At which thickness of a film with (110) faces does the mean nearest-neighbour distance of InN (rock salt) reach 2.279 Å, within 0.003 Å? We answer this with r2SCAN calculations in the unnamed code. The choice is restricted to the settings 6.6, 11.5, 16.5 and 21.4 Å, since runs are possible at these values only.

Our first run is at 21.4 Å and gives 2.289 Å.

With the first run already at an end of the range and its value too high, there was just one direction left to go. Moving that way to 11.5 Å gave 2.270 Å.

The runs at 11.5 Å and 21.4 Å fall on either side of the target. A run at 16.5 Å, between the two, gives 2.277 Å.

This meets the tolerance, and the search ends here, having taken three runs in total.